# Looking through crystals of space group Amm2 for the right longitudinal speed of sound

The question was which of 10 crystals of space group Amm2 had a longitudinal speed of sound of 4.3 km/s, within 0.2 km/s. We calculated the longitudinal speed of sound one candidate at a time, with PET-OMat-S in UPET 0.3.1. The table below gave the mean nearest-neighbour distance for every candidate, taken from earlier calculations.

```
candidate     mean nearest-neighbour distance (Å)
TaNb5N6                                    2.2364
Ca2ZnPt                                    2.8304
Co2Ni2Pd3Pt                                2.6242
ZrMnNi2                                    2.5046
TiNbAl3RhRu4                               2.5853
Al3GaSb3As                                 2.6017
MnFeNi9Pd                                  2.4870
GaIn3As4                                   2.5906
B4PN3                                      1.6314
Fe6CoPd                                    2.4798
```

Earlier work on crystals of space group Amm2 had shown that a larger mean nearest-neighbour distance mostly meant a lower longitudinal speed of sound, so we chose accordingly.

The first candidate was TiNbAl3RhRu4, and its longitudinal speed of sound came out as 6.3 km/s. To bring the value down, the next pick had a larger mean nearest-neighbour distance. It was Ca2ZnPt, whose mean nearest-neighbour distance was 2.8304 Å, and the result was 3.5 km/s. The linear estimate from the last two results gave a mean nearest-neighbour distance of about 2.7604 Å for the target. Nearest among the rest was Co2Ni2Pd3Pt, at 2.6242 Å, with a result of 4.8 km/s. Here is how this one ended. We were aiming for 4.3 km/s, and by then the results and the search rule had narrowed the mean nearest-neighbour distance to the range from 2.6242 Å to 2.8304 Å. None of the candidates still untried fell inside it, so the search stopped. The closest value came from Co2Ni2Pd3Pt, with 4.8 km/s.